We looked for a Debye temperature of 278 K, within 10 K, among 9 crystals of three elements. One candidate at a time was calculated with PBE in the unnamed code.

The mean nearest-neighbour distance of each candidate is known from earlier calculations and is listed below.

<table>
<tr><th>candidate</th><th>structure</th><th>mean nearest-neighbour distance (Å)</th></tr>
<tr><td>GaIn3N4</td><td>P-43m</td><td>2.0671</td></tr>
<tr><td>MgZnO2</td><td>P3m1</td><td>1.9953</td></tr>
<tr><td>CoW2Si</td><td>F-43m</td><td>2.6255</td></tr>
<tr><td>Li6BiAs</td><td>P4/mmm</td><td>2.7559</td></tr>
<tr><td>MgZnTe2</td><td>P4/mmm</td><td>2.9348</td></tr>
<tr><td>Hg3TeS2</td><td>I-4m2</td><td>2.6582</td></tr>
<tr><td>AlRu2Ge</td><td>P4/mmm</td><td>2.6052</td></tr>
<tr><td>MgGa2O4</td><td>spinel</td><td>2.0005</td></tr>
<tr><td>ZrSn3S8</td><td>R-3m</td><td>2.5996</td></tr>
</table>

For crystals of three elements, earlier results indicate that the Debye temperature is mostly lower where the mean nearest-neighbour distance is larger. The choice of candidates follows this trend.

MgZnO2 was calculated first and gave a Debye temperature of 476 K. To lower the result, the next candidate needed a larger mean nearest-neighbour distance. ZrSn3S8, with 2.5996 Å, gave 271 K. The target was reached with ZrSn3S8, at 271 K.